Which of 14 crystals of space group Pmmn comes to a volume per atom of 16.3 Å³, within 0.5 Å³? Calculations with PBEsol in GPAW, made one candidate at a time, answer this.

The search draws on the known mean atomic mass of each candidate, given in this table.

| candidate | mean atomic mass (u) |
|---|---|
| SrCu2O3 | 43.8 |
| GaInSb2 | 107.0 |
| AgAu | 152.4 |
| V2O5 | 26.0 |
| AlCu | 45.3 |
| Cu3Sn | 77.3 |
| WMoSi4 | 65.4 |
| CoSi | 43.5 |
| HfNbN2 | 74.9 |
| Al4CuIr | 60.6 |
| Mg2SeS | 39.9 |
| NaCd | 67.7 |
| HfTaSi2 | 103.9 |
| RuB2 | 40.9 |

The choice was guided by earlier results for crystals of space group Pmmn, in which a higher mean atomic mass mostly came with a larger volume per atom. I began with HfNbN2, which gave 10.9 Å³. To bring the value up, I chose GaInSb2, whose mean atomic mass is higher at 107.0 u. Its result was 29.6 Å³. A straight line through the last two results put the target at a mean atomic mass of about 84.2 u. Of the remaining candidates, Cu3Sn came nearest (77.3 u) and gave 13.9 Å³. As the result was below the target, the next candidate needed a higher mean atomic mass. HfTaSi2, with 103.9 u, gave 16.4 Å³. This crystal is the one that was sought, and the search ended after four runs.